To find out at which strain along [100] under uniaxial stress the mean nearest-neighbour distance of HfTiSi4 (Amm2) equals 2.5112 Å to within 0.0020 Å, a series of PBEsol calculations was run in VASP 6.6.1. Only the settings -1.2, 0, +1.2 and +2.4 % were available for the runs.

The first run, at 0 %, gives 2.5209 Å.
Physics gives a clear hint here: stretching a crystal usually moves its atoms apart. With the value too high, the next setting to try was -1.2 %, and it produced 2.5113 Å.
That is within the tolerance, so this run concluded the search.